This brief looks for the strain along [0001] under uniaxial stress at which CdHgS2 (P3m1) has a uniaxial stress of -0.59 GPa, to within 0.10 GPa. The calculations use PBE and are run with SIESTA. For reference, the available settings are -2, -1, +1 and +2 %, and no others.

The search starts at +2 %, with a result of 1.21 GPa. It is known that more stretching needs more tensile stress. With the current value too high, the next setting to try is -1 %, which yields -0.56 GPa. The result meets the target within the tolerance, which ends the search after two runs.